### VAg3Te4 (P-43m): which share of Te replaced by Bi gave the lattice parameter a we were after

We used UPET 0.3.1 with PET-OMAD-S to work out which share of Te replaced by Bi gave VAg3Te4 (P-43m) a lattice parameter a of 6.3118 Å, allowing 0.0050 Å either way. Only the settings 0, 6.25, 12.5 and 25 % are admissible for the calculations.

We opened with a run at 25 %. It returned 6.3015 Å. That first run, at the outermost setting, gave a value that was too low. Nothing lay past it, so we went the other way to 12.5 %, and the result was 6.3267 Å. We ran out of settings without a match. The neighbouring settings 12.5 % and 25 % bracketed 6.3118 Å, yet both results missed the tolerance. Of the two, 25 % came closest, at 6.3015 Å. Drawing a straight line between them put the target at roughly 19.9 %.